Which of the crystals of space group R3m has the estimated Vickers hardness I want?

The aim is a crystal with an estimated Vickers hardness of 4.1 GPa, within 0.1 GPa, chosen from 12 crystals of space group R3m. Candidates are calculated one by one with PBEsol in the unnamed code. Here is the mean nearest-neighbour distance of each candidate, as found in earlier calculations.

| candidate | mean nearest-neighbour distance (Å) |
|---|---|
| GaAlSb2 | 2.652 |
| Al3GaInAs5 | 2.468 |
| Ga5Sb3P2 | 2.470 |
| Al3GaInP5 | 2.377 |
| Al4GaSb5 | 2.660 |
| Al5Sb4As | 2.600 |
| Al3GaInSb5 | 2.672 |
| In5SbAs3P | 2.626 |
| Ga3In2As2P3 | 2.423 |
| Si7Sn3 | 2.414 |
| Al3GaInN5 | 1.920 |
| Al2GaIn2As5 | 2.486 |

Earlier results for crystals of space group R3m show that those with a larger mean nearest-neighbour distance mostly have a lower estimated Vickers hardness. I use this to guide my choice.

For Al3GaInAs5, the first candidate, I find 5.6 GPa.

Too high, then. I move to Al5Sb4As, whose mean nearest-neighbour distance is larger at 2.600 Å, and get 4.6 GPa.

From a linear estimate based on the last two results, the target should lie near a mean nearest-neighbour distance of 2.666 Å. The closest remaining candidate is Al4GaSb5 (2.660 Å). It gives 4.4 GPa.

That is too high, so I turn to a crystal with a larger mean nearest-neighbour distance: Al3GaInSb5, at 2.672 Å. It gives 4.1 GPa.

This is close enough to the target of 4.1 GPa, so I stop here with this crystal after four runs.